The target is a band gap of 0.704 eV for Cd4Te2SeS (Amm2), within 0.020 eV. The setting to vary is share of Cd replaced by Zn. Each run uses PBEsol in GPAW 26.7.0. The settings at which a calculation may be performed are restricted to 0, 25, 50, 75 and 100 %.

The first run is at 100 %. It gives 0.854 eV.

An end setting was tried first, and the value was too high. The remaining settings all lie on one side of it. Next comes 75 %, which gives 0.708 eV. The target is 0.704 eV, and this is within the tolerance. We stop here.